Which biaxial strain in the (111) plane gives LaAlO3 (cubic perovskite) the density we want

Here's the question. At what biaxial strain in the (111) plane does the density of LaAlO3 (cubic perovskite) reach 6.23 g/cm³, within 0.02 g/cm³? We answer it with PBE calculations in Quantum ESPRESSO 7.5. The choices are 0, +1.5, +3 and +4.5 %. Those are the only settings we can run.

First run: 0 %. Result: 6.39 g/cm³. Right now we are too high. Here is the physics: stretching a crystal usually lowers its density. That points to +1.5 %. The result is 6.24 g/cm³. That is close enough to 6.23 g/cm³. The search is done after two runs.